The question addressed here is at which strain along [111] under uniaxial stress the mean nearest-neighbour distance of LiZnP (half-Heusler) comes to 2.4143 Å within 0.0020 Å. Calculations with PET-OMAD-S in UPET provide the answer. Runs can be carried out at -2.25, -1.5, -0.75 and 0 %, and at no other setting.

At 0 %, the initial run gives 2.4556 Å. The value obtained so far is too high. Since stretching a crystal usually moves its atoms apart, the next run uses -1.5 %, which gives 2.4280 Å.

Following a straight line through the two latest results leads to about -2.24 %. The nearest setting, -2.25 %, produces 2.4150 Å. The result therefore matches the target of 2.4143 Å within the tolerance, and no further runs are needed.